# Finding the right biaxial strain in the (0001) plane for the mean nearest-neighbour distance of NbWTeSe3 (P3m1)

For NbWTeSe3 (P3m1), we want a mean nearest-neighbour distance of 2.5882 Å (within 0.0004 Å) and ask which biaxial strain in the (0001) plane gives it. Calculations with PBE+D3(BJ) in GPAW were used to find out. The runs were limited to -3, -1.5, 0, +1.5 and +3 %, so no other settings were available to us.

We started at 0 % and got 2.5945 Å.

Since stretching a crystal usually moves its atoms apart and our value was too high, it made sense to try −1.5 % next. That run gave 2.5879 Å.

That does it. −1.5 % gives 2.5879 Å, and we reached the target of 2.5882 Å in two runs.